### Selecting a candidate by density from crystals of three elements

Question: which of 12 crystals of three elements has a density of 7.062 g/cm³, within 0.400 g/cm³? The density is calculated for one candidate at a time with PBE in the unnamed code.

Known values of mean atomic mass for all candidates are given in the following table.

```
candidate         mean atomic mass (u)
Si2SnO6 (C222)                   30.10
MnFe2Pt (Pmm2)                   90.43
Nb4AsP3 (C2)                     67.43
PdPtSi (P-62m)                  109.86
Ta2Nb3N5 (R-3m)                  71.07
MnNiP (P-62m)                    48.20
Pt2SiGe (P2_1/m)                122.72
CsBiO2 (C2/c)                    93.47
LiHF2 (R-3m)                     11.49
Zn2Cd3O5 (R-3m)                  54.80
TaNbN (P4/nmm)                   95.95
Ge3Sn3P8 (R-3m)                  58.70
```

Within crystals of three elements, the mean atomic mass and the density have tended to rise together: those with a higher mean atomic mass mostly have a higher density. This informs the choice.

1. First up is LiHF2, at 2.147 g/cm³.
2. That is too low, so a crystal with a higher mean atomic mass is next: Zn2Cd3O5, with a mean atomic mass of 54.80 u. It gives 7.500 g/cm³.
3. Linear estimate from the last two results: a mean atomic mass of about 51.26 u. The closest candidate left is MnNiP, at 48.20 u, which yields 7.007 g/cm³.

At 7.007 g/cm³, MnNiP satisfies the target in three runs.